We determine the share of Ti replaced by Ga at which TiO2 (Pbcn) has a maximum gap near the Fermi level of 3.06 eV. The tolerance is 0.04 eV. Calculations use r2SCAN as implemented in the unnamed plane-wave code. Calculations are available only at 0, 6.25, 12.5 and 25 %.

We start at 6.25 %. This gives 2.96 eV. The result lies below the target. A second run at 12.5 % is needed to find the direction. It yields 2.67 eV. The change moved away from the target. The next run is on the opposite side, at 0 %. This yields 3.05 eV. With this result inside the tolerance, the search stops.